**Screening crystals of four elements for a given minimum direct gap**

We search 11 crystals of four elements for a minimum direct gap of 2.7 eV, within 0.2 eV, calculating one candidate at a time with HSEsol in VASP. All structures were taken after a relaxation with PBE. The table below gives the known mean atomic mass of every candidate.

| candidate | structure | mean atomic mass (u) |
|---|---|---|
| ZnIn6SnN8 | P3m1 | 61.57 |
| BaSrTi2O6 | Cm | 41.67 |
| YAlIn2N4 | P3m1 | 50.19 |
| ScAlInN3 | P3m1 | 38.13 |
| Zn2Hg2SeS3 | P3m1 | 88.39 |
| Ba2ZrTiO6 | Fm-3m | 50.97 |
| Ge3TeSeS | Cm | 76.09 |
| CaTi2PbO6 | Pmm2 | 43.90 |
| MgZn2SeS2 | P3m1 | 49.69 |
| Ba2HfTiO6 | Amm2 | 59.70 |
| LaTi2AgO6 | P4/mmm | 43.85 |

For crystals of four elements, previous calculations show a trend: as the mean atomic mass rises, the minimum direct gap mostly falls. A higher mean atomic mass therefore suggests a smaller minimum direct gap.

For Zn2Hg2SeS3, calculated first, the result is 0.6 eV.

Too low. The next candidate should have a lower mean atomic mass, so we take ZnIn6SnN8 (61.57 u). Its result is 0.4 eV.

For ZnIn6SnN8 the value went the wrong way, although the rule of thumb suggested otherwise. The mean atomic mass alone does not decide the outcome. To raise the result, we choose ScAlInN3, whose mean atomic mass of 38.13 u is lower. The calculation gives 2.7 eV.

With a value this close to the target of 2.7 eV, this crystal is the answer, found after three runs.